The aim was a mean nearest-neighbour distance of 2.0737 Å for Nb2Pb2O7 (Fd-3m), to within 0.0008 Å, by adjusting the biaxial strain in the (001) plane. The calculations used PET-OMAD-S in UPET 0.3.1. Please keep in mind that only -2.4, -1.6, -0.8 and 0 % can be computed. Intermediate settings are not accessible.

At 0 %, the calculation gives 2.0854 Å. Because stretching a crystal usually moves its atoms apart, and the current value is too high, the appropriate next step is -0.8 %. The run there gives 2.0796 Å.

A straight line through the last two runs reaches the target at about -1.61 %. The nearest available setting is -1.6 %, which gave 2.0739 Å. With the result inside the tolerance, the search stops at this point.

For reference, the table below lists all runs described above, in the order in which they were made.

| strain (%) | mean nearest-neighbour distance (Å) |
|---|---|
| 0 | 2.0854 |
| -0.8 | 2.0796 |
| -1.6 | 2.0739 |